**Finding the share of Al replaced by As that gives AlAgO2 (P6_3/mmc) the wanted lattice parameter a**

The aim here is to find the share of Al replaced by As at which AlAgO2 (P6_3/mmc) has a lattice parameter a of 2.901 Å, within 0.002 Å. The calculations use PET-OMAD-S+D3(BJ) in UPET 0.3.1. The available runs cover 0, 5.56, 12.5 and 25 %, and nothing in between or beyond.

The first run, at 5.56 %, gives 2.875 Å. Too low so far. To see which way the value moves, we add a run at 0 %, which gives 2.857 Å. A straight line through the last two runs reaches the target at about 13.6 %. The nearest available setting is 12.5 %, which gives 2.894 Å. The last step went the right way but not far enough, so the next run goes further, to 25 %. It gives 2.902 Å. It is within the tolerance, so the search is done after four runs. An interpolation between the runs puts the exact value of 2.901 Å at about 23.44 %.